# Finding the biaxial strain in the (0001) plane that gives GaAlP2 (P3m1) a specified in-plane stress

At which biaxial strain in the (0001) plane does the in-plane stress of GaAlP2 (P3m1) come to 1.633 GPa, within 0.400 GPa? Calculations with PBEsol, carried out in ABINIT, are used to answer this. Only the settings -2, -1, +1 and +2 % are available for the runs.

The search begins at -1 %, where the result is -1.996 GPa. The result so far is too low, and since more stretching needs more tensile stress, the setting +2 % is the appropriate next step. It gives 3.624 GPa. The straight line through the two most recent results meets the target at roughly +0.9 %. At +1 %, the nearest setting available, the result is 1.877 GPa. This lies within the tolerance of the target value, and no further runs are needed.

The runs described above are listed in the table below, in the order in which they were carried out.

```
strain (%)  in-plane stress (GPa)
-1                         -1.996
2                           3.624
1                           1.877
```